A hunt through crystals of space group C2/m that contain oxygen for a given volume per atom

Which of 10 crystals of space group C2/m that contain oxygen has a volume per atom of 12.060 Å³, within 0.200 Å³? We calculate the volume per atom of one candidate at a time with vdW-DF-C09 in SIESTA 5.4.2.

We already know the mean atomic mass for all candidates. Here are the values.

| candidate | mean atomic mass (u) |
|---|---|
| Zr2Al2O7 | 31.7 |
| Hf2Al2O7 | 47.5 |
| Sr2HfTaO6 | 63.1 |
| Si3SnO8 | 27.6 |
| NbV2IrO8 | 42.9 |
| Ba2LaNbO6 | 60.2 |
| SiGeSn2O8 | 38.8 |
| TiNbV2O8 | 30.9 |
| TiSi3O8 | 21.7 |
| Zr2SiGeO8 | 34.3 |

Among crystals of space group C2/m that contain oxygen, a higher mean atomic mass mostly goes with a larger volume per atom, according to earlier results. The search uses this to pick its next candidate.

1. The first candidate is Si3SnO8, and its volume per atom comes out at 9.005 Å³.
2. The result falls short. The next candidate, Hf2Al2O7, has a higher mean atomic mass of 47.5 u and yields 11.930 Å³.

That matches the target of 12.060 Å³, and the search ends after two runs.